Calculations with SevenNet-l3i5, run in SevenNet 0.13.0, are used here to find which of 12 crystals of space group R3 has an elastic constant C44 of 62.85 GPa, within a tolerance of 2.00 GPa, testing one candidate at a time.

Here is the mean nearest-neighbour distance for each candidate, as found in earlier calculations.

\begin{tabular}{lr}
\hline
candidate & mean nearest-neighbour distance (Å) \\
\hline
YAlGa2O6 & 1.969 \\
Hg6Se5S & 2.665 \\
HfZn2GeO6 & 1.961 \\
Zn6Se5S & 2.436 \\
NaLiBi2O6 & 2.157 \\
Mg2GeSnSe6 & 2.627 \\
Ga2InBiO6 & 2.045 \\
Cd6Se5S & 2.641 \\
Ti3AlO6 & 1.953 \\
ZrTiNi2O6 & 1.980 \\
Mg2TiGeO6 & 1.919 \\
ScGaBi2O6 & 2.079 \\
\hline
\end{tabular}

In earlier results for crystals of space group R3, the mean nearest-neighbour distance and the elastic constant C44 have mostly moved in opposite directions, so that a larger mean nearest-neighbour distance meant a lower elastic constant C44. The search follows this trend.

Starting with HfZn2GeO6, we find an elastic constant C44 of 80.18 GPa. The result is above the target. Turning to a crystal with a larger mean nearest-neighbour distance, we pick NaLiBi2O6 (2.157 Å) and get 9.26 GPa. Joining the last two results with a straight line points to a mean nearest-neighbour distance near 2.009 Å. The closest remaining candidate is ZrTiNi2O6, at 1.980 Å, which yields 58.43 GPa. Following a straight line through the latest pair of results gives a mean nearest-neighbour distance of about 1.964 Å. At 1.969 Å, YAlGa2O6 is the closest candidate left, and it gives 63.65 GPa. The target of 62.85 GPa has now been reached closely enough, and this crystal ends the search after four runs.